At which pressure does the volume per atom of BP (wurtzite) reach 11.367 Å³, to within 0.020 Å³? Calculations with PBEsol in GPAW are used to find out. The choice of settings is limited to 0, 1.5, 3 and 6 GPa, and no further values can be calculated.

The first run, at 0 GPa, gives 11.562 Å³. The value so far is too high. Since pressure lowers the volume per atom, the next setting to try is 3 GPa, which gives 11.367 Å³. That is close enough to the target to count, and the search ends here.